**Looking through films with (100) faces to match a required minimum direct gap**

I wanted to find out which of 17 films with (100) faces had a minimum direct gap of 1.64 eV, within 0.10 eV. The candidates were calculated one at a time with PBEsol in GPAW 26.7.0.

The following table gives the mean nearest-neighbour distance of the candidates, which had been calculated earlier.

| candidate | crystal structure | film | mean nearest-neighbour distance (Å) |
|---|---|---|---|
| TaBiTe4(100) | Pmn2_1 | 7.7 Å | 2.707 |
| ZrTiO4(100) | Pmn2_1 | 3.9 Å | 1.837 |
| LaAgSO(100) | P4/nmm | 8.1 Å | 2.379 |
| Ga3SbAs2(100) | I-4m2 | 4.1 Å | 2.449 |
| SiGeO4(100) | P-42_1m | 6.5 Å | 1.772 |
| AlInP2(100) | P-4m2 | 14.0 Å | 2.422 |
| Al2O3(100) | C2/m | 5.7 Å | 1.796 |
| GePbSeS(100) | Pmn2_1 | 6.1 Å | 2.540 |
| LiBeAs(100) | P4/nmm | 11.2 Å | 2.375 |
| SnSiO4(100) | I-4 | 13.1 Å | 1.697 |
| MgHg2Te3(100) | I-4m2 | 4.6 Å | 2.740 |
| Zn2CdSeS2(100) | I-4m2 | 4.0 Å | 2.307 |
| AlGa2As3(100) | Imm2 | 6.0 Å | 2.455 |
| GeO2(100) | Pbcn | 4.3 Å | 1.791 |
| Sr2TiSnO6(100) | I4/m | 8.4 Å | 2.038 |
| ZnP2(100) | Pna2_1 | 4.6 Å | 2.217 |
| Zn3SeS2(100) | Imm2 | 3.9 Å | 2.264 |

Earlier results showed a trend for films with (100) faces: those with a larger mean nearest-neighbour distance mostly had a smaller minimum direct gap. This guided which candidate was tried.

The search began with LaAgSO(100). Its minimum direct gap came out as 1.21 eV. Because the result was too low, the search turned to a smaller mean nearest-neighbour distance. Zn3SeS2(100), with a mean nearest-neighbour distance of 2.264 Å, gave 2.69 eV. A linear estimate from the last two results placed the target at a mean nearest-neighbour distance of about 2.346 Å. The nearest candidate left was LiBeAs(100) (2.375 Å), which gave 1.59 eV. Since this was close enough to 1.64 eV, this crystal was the one looked for and the search ended after three runs.